## Screening crystals of space group R3m for a wanted elastic constant C33

Target: an elastic constant C33 of 83.90 GPa, within 10.00 GPa, for one of 9 crystals of space group R3m. Calculations are done one at a time with MACE-MPA-0 in MACE 0.3.16.

Each candidate already has a calculated mean nearest-neighbour distance. These are:

```
candidate	mean nearest-neighbour distance (Å)
Al2Ga3As4N	2.33
MgZn4SeS4	2.39
TaNb2Co8Mo	2.48
Ga2In3Sb4As	2.72
GaIn3Au3Sb	2.84
MgHgS2	2.50
Ti4VCN4	2.10
TiAl2Co	2.58
CaZnPt3O8	2.07
```

Choice of candidate uses a trend from earlier results: among crystals of space group R3m, those with a larger mean nearest-neighbour distance mostly have a lower elastic constant C33. Beginning with Ti4VCN4 gives 442.57 GPa. Since the value is too high, a crystal with a larger mean nearest-neighbour distance is chosen next. This is GaIn3Au3Sb, with 2.84 Å, and it gives 44.68 GPa. On a linear estimate, the required mean nearest-neighbour distance is about 2.77 Å. The nearest remaining crystal, Ga2In3Sb4As with 2.72 Å, gives 83.19 GPa. Match found. The search ends with this crystal.